This section seeks the biaxial strain in the (001) plane that brings the effective electron mass of SiSe2 (Ibam) to 0.62 mₑ within 0.01 mₑ, using a series of r2SCAN+D3(BJ) calculations in GPAW. The set of settings at which calculations were possible is limited to -1.5, -0.75, 0, +0.75 and +1.5 %.

A first run is made at −1.5 %, giving 0.60 mₑ. A value that is too low at an extreme setting leaves only one direction open. Accordingly, 0 % was examined next, and it gave 0.65 mₑ. On a linear estimate from the last two points, the target should be reached at roughly −0.90 %. At −0.75 %, the nearest setting available, the calculation gives 0.62 mₑ. This lies within the tolerance around the target of 0.62 mₑ, and the search ends after three runs.

The complete sequence of runs is given in the table that follows, beginning with the earliest.

| strain (%) | electron mass (mₑ) |
|---|---|
| −1.5 | 0.60 |
| 0 | 0.65 |
| −0.75 | 0.62 |